Selection by maximum zone-centre phonon frequency without LO shift from crystals of two elements

This entry searches 14 crystals of two elements for a maximum zone-centre phonon frequency without LO shift of 567.47 cm⁻¹ within 20.00 cm⁻¹, calculating one candidate at a time by WC in SIESTA 5.4.2.

From earlier calculations, the candidates have the mean nearest-neighbour distances shown here.

| candidate | structure | mean nearest-neighbour distance (Å) |
|---|---|---|
| VMn | CsCl type | 2.464 |
| TaC | rock salt | 2.227 |
| MgO2 | Pa-3 | 1.697 |
| LuMg2 | P6_3/mmc | 3.226 |
| Zn2Sn | antifluorite | 2.743 |
| VZn3 | Cu3Au type | 2.652 |
| TaNb2 | cubic Laves | 2.839 |
| Ag2O | Pn-3m | 2.049 |
| TiAl | P4/mmm | 2.802 |
| AgAu3 | Cu3Au type | 2.885 |
| NiRu | P4/mmm | 2.568 |
| SnTe | rock salt | 3.167 |
| SnPb | Pmma | 2.901 |
| SrS | rock salt | 2.992 |

The choice is guided by a trend seen earlier for crystals of two elements. Where the mean nearest-neighbour distance is larger, the maximum zone-centre phonon frequency without LO shift is mostly lower.

1. I start with Zn2Sn and obtain 132.80 cm⁻¹.
2. The value falls short of the target. Next comes Ag2O, with a smaller mean nearest-neighbour distance of 2.049 Å, and it gives 568.11 cm⁻¹.

So this is the crystal the search was meant to find.